**Finding the share of Zr replaced by Ag that gives ZrO2 (P4_2/nmc) a chosen gap between filled and empty levels**

At which share of Zr replaced by Ag does the gap between filled and empty levels of ZrO2 (P4_2/nmc) reach 0.13 eV, within 0.04 eV? We answer this with PBEsol calculations in SIESTA 5.4.2. The geometries rest on r2SCAN, with which we relax each crystal before the calculations reported here. The setting must come from the list 0, 6.25, 12.5 and 25 %, as these are the only values at which a run is possible.

We start the search at 0 %, which gives 3.91 eV. With the first run at the outermost setting and its value too high, all remaining settings lie on a single side. The calculation therefore continues with 6.25 %, which yields 0.24 eV. Still short of the target after a step in the right direction, we go on to 25 % and obtain 0.00 eV. From a linear estimate through the last two points, the target lies at about 14.8 %. At 12.5 %, the closest available setting, the calculation gives 0.15 eV. Here the result reaches the target of 0.13 eV within the tolerance, and the search ends.